Our question is simple to state: what biaxial strain in the (0001) plane brings the minimum direct gap of SnS2 (P6_3mc) to 1.80 eV, to within 0.01 eV? Calculations with r2SCAN+D3(BJ) in VASP will tell us. Runs are available at -1, 0, +1 and +2 % and at no other settings.

Starting at -1 %, the calculation returns 1.90 eV.

The value from the first run, made at the end of the range, is too high. The remaining settings all lie on one side, so 0 % comes next. It yields 1.89 eV.

We are closer but not there yet. A run further on, at +1 %, gives 1.87 eV.

We moved in the right direction, just not far enough. At +2 % we get 1.80 eV.

We are now close enough to the target of 1.80 eV, and the search is complete after four runs.